The band gap of CaS (rock salt) as a function of the biaxial strain in the (001) plane

We determine, through calculations with LDA in SIESTA, the biaxial strain in the (001) plane at which the band gap of CaS (rock salt) equals 2.062 eV within 0.005 eV. Only the settings 0, +0.8, +1.6 and +2.4 % were available for the calculations, and any answer must be drawn from them.

At +0.8 %, the initial run gives 2.032 eV.

The result lies below the target, and with only one run the direction is unknown, so a second run follows at +1.6 %, giving 2.062 eV.

The value is therefore acceptable, and the search concludes after two runs in total.